To find the pressure for which the lattice parameter b of Si2SnO6 (C222) is 8.9774 Å (within 0.0700 Å), I ran a series of PBE calculations in VASP 6.6.1. Only 0, 2.5, 5, 7.5 and 10 GPa can be used as settings.

I started at 0 GPa, which gives 9.6213 Å. I found the value to be too high. As pressure usually shortens the lattice parameters, the next setting to try was 5 GPa, and it gave 9.1978 Å. Drawing a straight line through the two most recent results puts the target at roughly 7.6 GPa. The nearest setting I can use is 7.5 GPa. It gives 8.8393 Å. No available setting meets the tolerance. The target of 8.9774 Å lies between the results for 5 GPa and 7.5 GPa, which are neighbouring settings, but neither is close enough. The closer of the two is 7.5 GPa, with 8.8393 Å. A straight line between the two results reaches the target at about 6.5 GPa.

I summarize every run from this section in the following table, in the order in which it was made.

| pressure (GPa) | b (Å) |
|---|---|
| 0 | 9.6213 |
| 5 | 9.1978 |
| 7.5 | 8.8393 |